# InN (wurtzite): finding the share of N replaced by As that gives a target volume per atom

We sought the share of N replaced by As at which the volume per atom of InN (wurtzite) reaches 19.341 Å³, within 0.700 Å³. The volume per atom was calculated with MACE-MPA-0 in MACE. Only 0, 33.3, 66.7, 83.3 and 100 % are available as settings for the runs.

We started at 66.7 %. This gives 23.945 Å³.

The value exceeds the target. A second run at 33.3 % gives 19.434 Å³. This is within the tolerance, and the search ends.